Pressure as a handle on the lattice parameter a of La2BeSb2Te (P-6m2)

The task is to find the pressure that brings the lattice parameter a of La2BeSb2Te (P-6m2) to 4.67 Å, within 0.02 Å, using r2SCAN in VASP 6.6.1. Before guessing, remember that the setting can only be 0, 1.5, 3 and 6 GPa, because those are the runs we are able to do.

Our first run is at 0 GPa, and it returns 4.78 Å. So far the result is too high. We know that pressure usually shortens the lattice parameters. That points us to 1.5 GPa, which comes out at 4.70 Å. Right direction, but not far enough yet. Next is 3 GPa, further along, with 4.62 Å. That leaves us with no match. The neighbours 1.5 GPa and 3 GPa straddle 4.67 Å without either meeting the tolerance. Closest is 1.5 GPa, with 4.70 Å. If we just draw a straight line between their results, it reaches 4.67 Å around 2.1 GPa.